## Crystals that contain sulfur screened for a given band gap

Among 11 crystals that contain sulfur, we looked for a crystal with a band gap of 3.60 eV, within 0.20 eV. Each candidate was calculated separately with HISS in the unnamed code. Before these calculations, the structures were relaxed with r2SCAN.

For all candidates, the mean atomic mass was available in advance, as listed in the following table.

| candidate | structure | mean atomic mass (u) |
|---|---|---|
| CdS | wurtzite | 72.2 |
| ZnS | rock salt | 48.7 |
| Ga4CdBi4S | R3m | 125.9 |
| MgS | P4_2/mnm | 28.2 |
| ZnS | R3m | 48.7 |
| AlAgS2 | P3m1 | 49.7 |
| V5S4 | I4/m | 42.6 |
| LiAlS2 | I-42d | 24.5 |
| AlCuS2 | I-42d | 38.7 |
| CuBiS2 | Pnma | 84.2 |
| InCuSeS | C2 | 72.3 |

Among crystals that contain sulfur, earlier results indicated that the band gap was mostly smaller where the mean atomic mass was higher. The search was guided by this.

CuBiS2 was taken first, and its band gap came out at 1.60 eV.

That was too low, so a crystal with a lower mean atomic mass came next: AlAgS2, whose mean atomic mass was 49.7 u. It gave 3.42 eV.

That result matched 3.60 eV within the tolerance, so the search stopped after two runs.